Tuning the density of Li6Br3N (Fm-3m) through the pressure

I looked for the pressure at which Li6Br3N (Fm-3m) has a density of 3.32 g/cm³, within 0.05 g/cm³. The runs used rSCAN in VASP. The calculations can only be done at 0, 4, 8, 12 and 16 GPa, so those are the values to pick from.

The starting point was 0 GPa, which gave 2.74 g/cm³. So far the value is too low. Since pressure raises the density, the next setting should be 4 GPa. It gives 3.07 g/cm³. A linear estimate from the last two runs puts the target near 7.0 GPa. I used 8 GPa, the closest setting available. The result was 3.32 g/cm³. This lies within the tolerance of the target. The search took three runs.

Below is each run I described, in the same order.

| pressure (GPa) | density (g/cm³) |
|---|---|
| 0 | 2.74 |
| 4 | 3.07 |
| 8 | 3.32 |